Calculations with G0W0@HSE06 in VASP 6.6.1 are used to find the biaxial strain in the (010) plane at which the band gap of ZnBeTeSe (Pmm2) is 2.73 eV, within 0.02 eV. The calculations were performed on structures relaxed beforehand with r2SCAN. Calculations can be carried out only at -3, -2, -1 and 0 %.

At -2 %, the first calculation yields 2.53 eV.

This is too low, and a single run does not show in which direction to move. A second run is therefore made at -1 %, giving 2.67 eV.

The change was in the right direction but insufficient, so the next run is made further on, at 0 %. It yields 2.78 eV.

The available settings do not include one that reaches 2.73 eV within the tolerance. The results for the neighbouring settings -1 % and 0 % lie on either side of it, with 0 % the closer at 2.78 eV. Linear interpolation between these results gives about -0.5 %.